# Matching a desired formation energy within crystals that contain gallium

The aim is to find, among 10 crystals that contain gallium, a crystal whose formation energy is -0.1317 eV/atom within 0.0300 eV/atom. Each candidate is calculated in turn with LDA in CP2K 2026.2. We list the mean nearest-neighbour distance of the candidates in the table below. The values are taken from earlier calculations.

| candidate | mean nearest-neighbour distance (Å) |
|---|---|
| Al2GaIn2Sb5 (Imm2) | 2.66 |
| GaAlN2 (P-4m2) | 1.89 |
| Sc6GaBiC2 (P4/mmm) | 2.39 |
| Ga3InSb2As2 (P3m1) | 2.54 |
| Ga2CdS4 (spinel) | 2.45 |
| GaInN2 (Cm) | 1.99 |
| GaCI (P-3m1) | 2.16 |
| Mg2GaAgSe4 (I-42m) | 2.47 |
| GaInSbAs (Cm) | 2.56 |
| Al2GaSbAs2 (P3m1) | 2.47 |

For crystals that contain gallium, earlier results link the mean nearest-neighbour distance to the formation energy. Those with a larger mean nearest-neighbour distance mostly have a higher formation energy. The search makes use of this trend.

The first candidate is Ga2CdS4, with a formation energy of -0.7222 eV/atom.

The value lies below the target. The next choice is Al2GaIn2Sb5, with a larger mean nearest-neighbour distance of 2.66 Å. It gives -0.1467 eV/atom.

This crystal meets the target within the tolerance. The search is complete.